Among 14 crystals of space group Cm, the crystal with a band gap of 3.05 eV, within 0.20 eV, was searched for by calculating candidates individually with HSE03 in VASP. Structural relaxation had been performed separately, using PBE, before the properties were calculated. The following table gives the known mean atomic mass of each candidate.

| candidate | mean atomic mass (u) |
|---|---|
| Y2HfGeO7 | 49.2 |
| Si3Ge7 | 59.3 |
| Cd8Te3Se5 | 104.8 |
| Al3GaB2As6 | 51.8 |
| Ge2TeS | 76.2 |
| Al12SbAs8P3 | 47.4 |
| SiGe | 50.4 |
| AlGa3Sb4 | 90.4 |
| Al6SbAs4P | 51.2 |
| InB2N3 | 29.7 |
| ZrSi2SnO8 | 32.8 |
| Y2GeSnO7 | 43.7 |
| Al3GaB2AsP5 | 33.5 |
| In4As3P | 89.4 |

Earlier data for crystals of space group Cm suggest that the mean atomic mass and the band gap vary in opposite directions: where the mean atomic mass is higher, the band gap is mostly smaller. The choice of candidates followed this pattern. The search started with Ge2TeS, yielding 0.82 eV. To raise the value, a candidate with a lower mean atomic mass was selected. Al12SbAs8P3, with 47.4 u, gave 1.89 eV. With the result below the target, the search moved to ZrSi2SnO8, whose mean atomic mass is lower at 32.8 u, and obtained 4.94 eV. A straight line through the last two results places the target at a mean atomic mass of about 41.8 u. Of the remaining candidates, Y2GeSnO7 (43.7 u) comes closest, and it gave 4.72 eV. On the basis of the results obtained so far and the rule that guided the search, the sought crystal should have a mean atomic mass between 43.7 u and 47.4 u. None of the untried candidates falls within this range. The closest value found was that of Al12SbAs8P3, at 1.89 eV.